**A worked search: Debye temperature across crystals that contain zinc**

Which crystal should we pick? The candidates are 11 crystals that contain zinc. The goal is a Debye temperature of 177 K, within 10 K. We compute the Debye temperature of each candidate separately, with PET-MAD-S 1.6 in UPET 0.3.1.

Each candidate's mean atomic mass is known in advance. The table gives it:

```
candidate,mean atomic mass (u)
K6ZnTe4 (P6_3mc),73.7
ZrZn3 (Cu3Au type),71.8
MgZn2C3N6 (C2/m),22.9
Mg2Zn2TeSe3 (Cm),68.0
ZnCd3SeS3 (Pm),72.2
K2ZnCdBi2 (P-6m2),112.3
Zn5Te4Se (R3m),91.6
Zn3Te2S (Cm),80.6
Zn2GeSnN4 (Pc),47.3
Mg2Zn4Se3S3 (P3m1),53.6
Li2ZnGeTe2Se2 (P1),70.6
```

We can use a trend seen in crystals that contain zinc. Those with a higher mean atomic mass mostly have a lower Debye temperature.

First up: ZrZn3. We get a Debye temperature of 360 K. Since the value exceeds the target, the next candidate should have a higher mean atomic mass. This is Zn5Te4Se, at 91.6 u, which yields 233 K. Too high, so the next pick has a higher mean atomic mass. That is K2ZnCdBi2, at 112.3 u, and it comes out at 172 K. This crystal is the one we were looking for.